**Selection of phosphorus-doped crystals by substitution energy**

The search looked for a substitution energy of 4.8 eV, within 0.3 eV, among 12 phosphorus-doped crystals. Each candidate was calculated in turn in MACE at the MACE-MPA-0+D3(BJ) level.

The following table lists the change in volume per atom of every candidate, as obtained in earlier calculations.

| candidate | crystal structure | defect | change in volume (%) |
|---|---|---|---|
| SiGe5 | P3m1 | P-doped, cell of 24 atoms | -0.75 |
| HfSnO4 | P-3m1 | P-doped, cell of 24 atoms | 5.36 |
| AlSe | P-6m2 | P-doped, cell of 32 atoms | -0.22 |
| Ga2In2Se3S | P3m1 | P-doped, cell of 32 atoms | -0.31 |
| Ti4Bi2O11 | C2/m | P-doped, cell of 34 atoms | 3.20 |
| PtS2 | CdI2 type | P-doped, −0.8% biaxial strain in the (0001) plane, cell of 27 atoms | -1.93 |
| Mo2Se3S | P3m1 | P-doped, cell of 24 atoms | -0.37 |
| WMoTe2S2 | P3m1 | P-doped, cell of 24 atoms | -2.16 |
| GeTe2O6 | P2_1/c | P-doped, cell of 36 atoms | 1.91 |
| Si5SnC6 | P3m1 | P-doped, cell of 36 atoms | -0.35 |
| Ga4TeSe3 | P3m1 | P-doped, cell of 32 atoms | -0.10 |
| MgTiO3 | C2/m | P-doped, cell of 30 atoms | 2.28 |

Among phosphorus-doped crystals, a larger change in volume per atom had mostly gone with a higher substitution energy in earlier results. The choice was guided by this.

For the first candidate, P-doped MgTiO3, the result was 6.8 eV.

A candidate with a smaller change in volume per atom was needed because the result was too high. P-doped Ga4TeSe3, with -0.10 %, gave 1.1 eV.

A linear estimate from the last two results placed the target near a change in volume per atom of 1.44 %. The closest candidate left was P-doped GeTe2O6, with 1.91 %, which gave 4.8 eV.

The search ended here, since this was the crystal that had been sought.